Which of 14 films that contain aluminium has an electron affinity of 3.448 eV, within 0.100 eV? The electron affinity is calculated with HSE06 in VASP, one candidate at a time. All calculations use structures relaxed earlier with PBE. Values of band gap for the candidates, taken from earlier calculations:

| candidate | crystal structure | film | band gap (eV) |
|---|---|---|---|
| Al2AsP(100) | P-4m2 | 6.0 Å | 0.968 |
| Al3SbAsP(010) | Imm2 | 6.2 Å | 0.446 |
| Al4InSb5(100) | Imm2 | 8.9 Å | 1.409 |
| HfAl2PbO6(11-20) | P-3m1 | 3.5 Å | 3.799 |
| Al5As3P2(11-20) | R3m | 8.0 Å | 1.926 |
| AlAs(110) | zinc blende | 8.1 Å | 1.874 |
| Al3AsP2(11-20) | P3m1 | 3.9 Å | 2.926 |
| ScAlN2(11-20) | P3m1 | 5.0 Å | 2.687 |
| Al5B5As8P2(11-20) | – | 9 Å, P at the surface | 1.031 |
| AlPO4(001) | P2_1 | 13.5 Å | 6.252 |
| Al5B5Sb2As8(11-20) | – | 9 Å, Sb at the surface | 1.027 |
| Al5As2P3(11-20) | R3m | 4.0 Å | 2.888 |
| ScAlGaN3(010) | Imm2 | 4.4 Å | 2.919 |
| AlGa2As2N(010) | Imm2 | 7.7 Å | 0.904 |

In earlier results for films that contain aluminium, the electron affinity is mostly smaller where the band gap is larger. Candidates are chosen accordingly.

The search starts with ScAlGaN3(010), whose electron affinity comes out as 2.076 eV. Too low, hence a smaller band gap. AlGa2As2N(010), at 0.904 eV, gives 3.973 eV. The last two results, joined by a straight line, reach the target at a band gap of about 1.462 eV. Of the remaining crystals, Al4InSb5(100) with 1.409 eV is closest. It gives 3.845 eV. Since the value is too high, the search moves to a larger band gap: Al5As3P2(11-20) (1.926 eV), giving 4.040 eV. With Al5As3P2(11-20), the result moves away from the target despite its band gap. The search proceeds. Since the value is too high, the search moves to a larger band gap: Al5As2P3(11-20) (2.888 eV), giving 3.482 eV. With the result inside the tolerance of the target, this crystal is the one sought. The search took five runs.